Calculations with WC in GPAW were used to find the thickness of a hydrogen-capped film with (10-10) faces at which SiC (wurtzite) has a minimum direct gap of 2.82 eV, within 0.01 eV. All structures used here had first been relaxed with r2SCAN. Only 8, 10.7, 13.3 and 16 Å are available as settings for these runs.

First, a run at 13.3 Å was made, giving 2.87 eV.

Too high a value was obtained, and one run does not show which way to go. A second run at 16 Å gave 2.82 eV.

The tolerance is met by this value, so the search was concluded.